**Target lattice parameter c for H3SeC4 (P2_1/c): search over pressure**

The aim is to find the pressure at which the lattice parameter c of H3SeC4 (P2_1/c) reaches 7.707 Å, within 0.070 Å. This is determined by calculations with r2SCAN+D3(BJ) in the unnamed plane-wave code. Runs can be performed at 0, 1.5, 3 and 6 GPa, and at no other setting.

The first run, at 0 GPa, gives 7.843 Å.

It is known that pressure usually shortens the lattice parameters. As the value was too high, the search moved to 1.5 GPa, and the result was 7.518 Å. The search ends without a match. The settings 0 GPa and 1.5 GPa are adjacent, and their results bracket the target of 7.707 Å, yet both fall outside the tolerance. The closest result, 7.843 Å, belongs to 0 GPa. A straight line between the two results meets the target at approximately 0.6 GPa.